Our goal is a maximum zone-centre phonon frequency without LO shift of 187.83 cm⁻¹ for InSbSe3 (R3m), within 0.70 cm⁻¹, and the setting we can change is the biaxial strain in the (0001) plane. We find it by running rVV10 calculations in the unnamed code. The settings available to us are limited to -1.5, -0.75, 0, +0.75 and +1.5 %, so the search has to stay within these values.

The search starts at 0 %, where the result is 191.24 cm⁻¹. We are too high so far. A single run does not show which way to go, so a second run at +1.5 % is needed. It gives 184.43 cm⁻¹. The last two runs define a straight line, and that line reaches the target near +0.75 %. The closest setting on offer is +0.75 %. It gives 187.84 cm⁻¹. This is close enough to the target of 187.83 cm⁻¹, so the search ends after three runs.